Matching a target shear modulus within a set of crystals that contain oxygen

Target: a shear modulus of 35.4 GPa, within 2.0 GPa, among 12 crystals that contain oxygen. Candidates are calculated one at a time with SevenNet-0 in SevenNet. The formation energy of each candidate is known from earlier calculations:

| candidate | formation energy (eV/atom) |
|---|---|
| ZrSi2SnO8 (Immm) | -2.42 |
| CsRbCu2O4 (Amm2) | -1.03 |
| LaYP2O8 (I-4m2) | -3.05 |
| AlInO3 (R-3c) | -2.21 |
| YNbO4 (Cmmm) | -2.99 |
| LiPbBO4 (I-4) | -1.68 |
| ZrO2 (P4_2/nmc) | -3.33 |
| TiPbSeO2 (P4/mmm) | -1.60 |
| MgZn6CdO8 (Cm) | -1.55 |
| La3TiAl2O9 (Cmmm) | -3.29 |
| MgZn4CdO6 (R3) | -1.59 |
| BaSrRu2O6 (Fm-3m) | -1.76 |

Earlier results for crystals that contain oxygen show that those with a higher formation energy mostly have a lower shear modulus. This guides the choice of candidates.

First candidate: AlInO3. Its shear modulus is 59.8 GPa.

Too high. Next is MgZn6CdO8, with the higher formation energy of -1.55 eV/atom, giving 36.4 GPa.

With a target of 35.4 GPa, this crystal meets the criterion, and no further crystals are needed.